Task: which of 9 crystals that contain molybdenum has an effective hole mass of 1.5 mₑ, within 0.1 mₑ? We calculate the effective hole mass with PBE in GPAW, one candidate at a time. For each candidate, the band gap is known from earlier work. Here are the values.

```
candidate           band gap (eV)
MoGePbO6 (P312)              0.70
Ca2WMoO8 (I-4)               3.55
MoSnPbO6 (P312)              0.91
MgMoPb2O6 (Fm-3m)            1.66
Sr2WMoO8 (I-4)               3.85
SrMoGeO6 (P312)              1.88
Na2MoSnO6 (R-3)              2.20
LaMgTlMoO6 (F-43m)           1.11
WMoPb2O8 (I-4)               2.90
```

Earlier results for crystals that contain molybdenum show a pattern. Those with a larger band gap mostly have a larger effective hole mass. This guides our choice.

1. Candidate 1 is Ca2WMoO8. We get an effective hole mass of 2.3 mₑ.
2. Too high. We move to a smaller band gap and choose WMoPb2O8, whose band gap is 2.90 eV. The result is 1.5 mₑ.

So this crystal is the one we wanted. We stop.